For BaTiO3 (cubic perovskite), the biaxial strain in the (111) plane giving a density of 5.861 g/cm³ within 0.020 g/cm³ is located with rigid-ion Morse calculations in LAMMPS 22 Jul 2025. Only -2, -1, 0, +1 and +2 % are supported as settings for new runs.

Starting at -2 %, the result is 6.230 g/cm³. It is known that stretching a crystal usually lowers its density. With the current value too high, 0 % was therefore chosen next, and 6.039 g/cm³ was obtained.

Linear estimation from the last two runs gives about +1.9 %. The run is made at +2 %, the closest available, with the result 5.855 g/cm³. The search ends at +2 %, where 5.855 g/cm³ is obtained, meeting the target of 5.861 g/cm³ after three runs.